This search looked for a crystal among 11 crystals of two elements whose mean nearest-neighbour distance was 2.439 Å to within 0.040 Å. Each candidate was calculated separately with SevenNet-0 in SevenNet 0.13.0. For each candidate, the mean atomic mass was known beforehand:

```
candidate,structure,mean atomic mass (u)
MgZn2,P6_3/mmc,52
CuBr,Pa-3,72
Al3Mo,Cu3Au type,44
MnS,wurtzite,43
RuAs2,Pnnm,84
AlB2,P6/mmm,16
Ga2O3,R-3c,37
PdSn4,Ccce,116
Ru5Mo3,R32,99
Y2C3,I-43d,43
ScCd,CsCl type,79
```

Candidates were picked using a trend seen in earlier results for crystals of two elements, where those with a higher mean atomic mass mostly showed a larger mean nearest-neighbour distance.

The first candidate was Ga2O3, with a mean nearest-neighbour distance of 1.951 Å.

To bring the value up toward the target, CuBr was taken next for its higher mean atomic mass of 72 u. The result was 2.478 Å.

CuBr reached the target of 2.439 Å with a result of 2.478 Å.